The question is which of 12 crystals of space group P6_3/mmc has a mean nearest-neighbour distance of 2.853 Å, within 0.020 Å. We calculate the mean nearest-neighbour distance with r2SCAN-L in VASP 6.6.1, one candidate at a time. Here's the mean atomic mass of each candidate, known before we start.

| candidate | mean atomic mass (u) |
|---|---|
| Ti2GaN | 45 |
| Zr2S | 72 |
| MoP | 63 |
| GaSe | 74 |
| Ge | 73 |
| MoN | 55 |
| Ti2AlN | 34 |
| Sn | 119 |
| Ti2SiN | 34 |
| Rh | 103 |
| MoAs | 85 |
| MgCrN2 | 26 |

The choice is guided by earlier results for crystals of space group P6_3/mmc, in which a higher mean atomic mass mostly came with a larger mean nearest-neighbour distance.

So we try MoP first, and the mean nearest-neighbour distance is 2.460 Å.

Too low. We go to a higher mean atomic mass and take Rh, whose mean atomic mass is 103 u. That gives 2.709 Å.

The value is below the target, so we move to Sn, with its higher mean atomic mass of 119 u. It gives 2.847 Å.

Since the result is within the tolerance of the target value, this is the crystal we wanted.